The task is to find the biaxial strain in the (001) plane that gives Zr2Al (I4/mcm) a strain normal to the plane of -0.58 %, to within 0.10 %. The strain normal to the plane is calculated with r2SCAN in GPAW 26.7.0. Only the settings -1, -0.5, +0.5 and +1 % can be computed.

Starting at -1 %, we obtain 0.92 %. At this stage the value is too high. Because a crystal that is stretched in a plane usually gets thinner across it, the search moves to +0.5 %. The result is -0.51 %. The tolerance is satisfied. The search therefore ends.